For Ga4C3 (R-3m), at which biaxial strain in the (0001) plane does the density come to 6.220 g/cm³ within 0.020 g/cm³? This is settled by HISS calculations in the unnamed plane-wave code. Runs can only be done at -1.6, -0.8, 0, +0.8 and +1.6 %. Nothing in between is available.

First run at 0 %: 6.191 g/cm³. Because stretching a crystal usually lowers its density, and the current value is too low, -1.6 % is the setting to try next. It gives 6.345 g/cm³.

The target lies between the results at -1.6 % and 0 %, so the next run is at -0.8 %, between the two. It gives 6.268 g/cm³. Neither -0.8 % nor 0 % is close enough, although 6.220 g/cm³ lies between their results and no setting exists in between. The nearer of the two is 0 %, at 6.191 g/cm³. A linear estimate gives roughly -0.30 % for the target.

All runs so far, in the order they were made:

| strain (%) | density (g/cm³) |
|---|---|
| 0 | 6.191 |
| -1.6 | 6.345 |
| -0.8 | 6.268 |